Calculations with PBE in CP2K are used to locate the biaxial strain in the (001) plane at which the density of TiNbSiGe (Pmm2) reaches 6.352 g/cm³ to within 0.010 g/cm³. Runs are limited to -2, -1, 0, +1 and +2 %, and no intermediate settings are available.

At +1 %, the starting point, the result is 6.141 g/cm³. Physically, stretching a crystal usually lowers its density. As the value so far is too low, the next run was made with 0 %, which yields 6.211 g/cm³. Drawing a straight line through the two most recent points gives about −2.0 % for the target. The closest setting we can use is −2 %, and it yields 6.351 g/cm³. The target value is thus reached within the tolerance, and the search ends at this point.